Finding the pressure that gives MgZn4S5 (R3m) its target mean nearest-neighbour distance

This search fixes the pressure for which MgZn4S5 (R3m) reaches a mean nearest-neighbour distance of 2.271 Å, give or take 0.005 Å. Calculations: LDA, VASP 6.6.1. The only settings we can calculate are 0, 4, 8 and 16 GPa.

We start at 0 GPa and get 2.305 Å. The value so far is too high. Since pressure usually brings the atoms closer together, the next run moves to 8 GPa, which gives 2.246 Å.

Drawing a straight line through the last two points puts the target near 4.6 GPa. At 4 GPa, the nearest option, we obtain 2.273 Å. That is within the tolerance. The search takes three runs in total.